Finding the right maximum zone-centre phonon frequency without LO shift among crystals of space group P3m1 that contain phosphorus

To find which of 10 crystals of space group P3m1 that contain phosphorus has a maximum zone-centre phonon frequency without LO shift of 644.6 cm⁻¹ within 20.0 cm⁻¹, we run PET-OMAD-S calculations in UPET, one candidate at a time.

Earlier calculations give the mean nearest-neighbour distance of each candidate, as listed below.

| candidate | mean nearest-neighbour distance (Å) |
|---|---|
| Mg2CdAsP | 2.653 |
| Al2Ga4P3N3 | 2.063 |
| In2B2Sb3P | 2.310 |
| AlGa5PN5 | 1.965 |
| Ga3BiSbP | 2.519 |
| Mg2HgAsP | 2.666 |
| Al5InP3N3 | 2.078 |
| Al2BP3 | 2.169 |
| AlBPN | 1.768 |
| ScAlP2 | 2.413 |

Looking at earlier results for crystals of space group P3m1 that contain phosphorus, a larger mean nearest-neighbour distance usually comes with a lower maximum zone-centre phonon frequency without LO shift. The search makes use of this.

Our first calculation, for AlGa5PN5, yields 750.0 cm⁻¹.

Since the result is above the target, the next candidate should have a larger mean nearest-neighbour distance. We pick Al5InP3N3 (2.078 Å), which gives 672.2 cm⁻¹.

A linear estimate through the two most recent results gives a mean nearest-neighbour distance of about 2.118 Å. Of the candidates still available, Al2BP3 lies nearest at 2.169 Å, and its result is 698.6 cm⁻¹.

This moves away from the target despite the rule of thumb, a reminder that the mean nearest-neighbour distance is only a rough guide. We continue with Al2BP3 set aside. Since the result is above the target, the next candidate should have a larger mean nearest-neighbour distance. We pick In2B2Sb3P (2.310 Å), which gives 646.0 cm⁻¹.

It therefore matches the target of 644.6 cm⁻¹, and the search is complete.